Screening crystals of space group P6/mmm for a required maximum zone-centre phonon frequency without LO shift

Using r2SCAN in the unnamed code, we calculate the maximum zone-centre phonon frequency without LO shift of 12 crystals of space group P6/mmm one by one until we find a value within 20 cm⁻¹ of 479 cm⁻¹.

From earlier calculations, the mean nearest-neighbour distance of each candidate is already known:

```json
[
  {"candidate": "ZrCo3B2", "mean nearest-neighbour distance (Å)": 2.1748},
  {"candidate": "LaHg2", "mean nearest-neighbour distance (Å)": 3.0708},
  {"candidate": "Cd2Bi", "mean nearest-neighbour distance (Å)": 3.0461},
  {"candidate": "Nb", "mean nearest-neighbour distance (Å)": 2.6641},
  {"candidate": "Ni6MoSi6", "mean nearest-neighbour distance (Å)": 2.3564},
  {"candidate": "WSe3", "mean nearest-neighbour distance (Å)": 2.4628},
  {"candidate": "TaCu2", "mean nearest-neighbour distance (Å)": 2.4997},
  {"candidate": "NbAu2", "mean nearest-neighbour distance (Å)": 2.7088},
  {"candidate": "ThAu2", "mean nearest-neighbour distance (Å)": 2.9178},
  {"candidate": "ThCd2", "mean nearest-neighbour distance (Å)": 3.0831},
  {"candidate": "ThPd2H2", "mean nearest-neighbour distance (Å)": 1.9805},
  {"candidate": "LiHgSi12", "mean nearest-neighbour distance (Å)": 2.4112}
]
```

Earlier results for crystals of space group P6/mmm show that those with a larger mean nearest-neighbour distance mostly have a lower maximum zone-centre phonon frequency without LO shift. We use this to guide the choice of the next candidate.

Run 1: WSe3, giving 265 cm⁻¹. Too low. We move to a crystal with a smaller mean nearest-neighbour distance, namely ZrCo3B2 (2.1748 Å), which gives 659 cm⁻¹. According to a straight line through the two most recent results, the target corresponds to a mean nearest-neighbour distance of about 2.3064 Å. The candidate closest to this value is Ni6MoSi6, with 2.3564 Å, and it produces 477 cm⁻¹. That meets the requirement, and this crystal is the one the search was after. The search took three runs.